For MnCo (R-3m), I want the strain along [11-20] under uniaxial stress that puts the maximum atomic spin moment at 0.49 μB, within 0.01 μB. The runs use PBE in the unnamed code. I could only run the calculations at -2, -1, 0, +1 and +2 %.

At 0 %, the first result is 0.55 μB. The value is too high. With only one run the direction is unknown, so I try +2 % next, which gives 0.71 μB. Drawing a straight line through the last two results, I expect the target at about -0.8 %. At -1 %, the nearest setting, I get 0.52 μB. The last step went the right way but not far enough, so I go on to -2 %. It gives 0.48 μB. This is within the tolerance, so I stopped after four runs.